## Locating a crystal of a given electron affinity among sheets that contain bismuth

Which of 8 sheets that contain bismuth reaches an electron affinity of 4.41 eV within 0.02 eV? We answer this by calculating each candidate in turn with r2SCAN+rVV10 in the unnamed plane-wave code. The table below lists the band gap of every candidate from earlier calculations.

<table>
<tr><th>candidate</th><th>form</th><th>band gap (eV)</th></tr>
<tr><td>AgBiP2Se6</td><td>2 layers</td><td>1.8</td></tr>
<tr><td>Bi4Sb2Te8S</td><td>single layer</td><td>0.9</td></tr>
<tr><td>GeBi2Te4</td><td>2 layers</td><td>0.9</td></tr>
<tr><td>GeSnBi4Te8</td><td>2 layers</td><td>0.8</td></tr>
<tr><td>Bi2Te3</td><td>2 layers</td><td>0.9</td></tr>
<tr><td>BiSb5Te6Se3</td><td>single layer</td><td>0.9</td></tr>
<tr><td>LiBiBr2Cl2</td><td>2 layers</td><td>3.2</td></tr>
<tr><td>PbBi2Te4</td><td>single layer</td><td>1.3</td></tr>
</table>

Earlier results for sheets that contain bismuth show that those with a larger band gap mostly have a smaller electron affinity. This guides the choice of candidates. For LiBiBr2Cl2, the first candidate, we obtain an electron affinity of 3.83 eV. The result falls short of the target. We therefore pick Bi4Sb2Te8S, whose band gap is smaller at 0.9 eV, and obtain 4.41 eV. That matches the target of 4.41 eV, and the search stops after two runs.